# Target minimum direct gap for Sr2ZrTiO6 (P4/mmm), varying the pressure

For Sr2ZrTiO6 (P4/mmm), the pressure is varied until the minimum direct gap is 2.49 eV within 0.01 eV. Each run is a PBE calculation in VASP 6.6.1. We can run at 0, 5, 10 and 15 GPa, nothing in between.

Starting at 0 GPa: 2.42 eV. 10 GPa comes next, because the first run, made at an extreme setting, gave too low a value and left settings on one side only. Result: 2.56 eV. Following a straight line through the last two runs, about 5.0 GPa should hit the target. At 5 GPa, the nearest setting available, the result is 2.49 eV. Target reached within the tolerance after three runs, so no further runs are needed.